## Finding the pressure that gives BiVO4 (I4_1/amd) the wanted band gap

Using LDA in GPAW 26.7.0, I search for the pressure at which the band gap of BiVO4 (I4_1/amd) equals 2.046 eV, within 0.020 eV. The geometries were fixed in advance by a relaxation with PBEsol, and these calculations used them as they were. The settings at which I am able to carry out runs are 0, 3, 6, 9 and 12 GPa.

My first run is at 0 GPa. The result is 2.431 eV.

My first run used a setting at the end of the range, and its value came out too high. Only settings on one side remain, so I try 6 GPa next, which gives 2.192 eV.

The linear estimate from the last two runs puts the target at about 9.7 GPa. The nearest setting I can use is 9 GPa, and there I get 2.083 eV.

The last step went the right way but not far enough, so I go further, to 12 GPa. It gives 1.981 eV.

Between the neighbouring settings 9 GPa and 12 GPa the result passes 2.046 eV, but neither of them comes within the tolerance. Of the two, 9 GPa is closer, giving 2.083 eV. If I draw a straight line between them, it meets the target at roughly 10.1 GPa.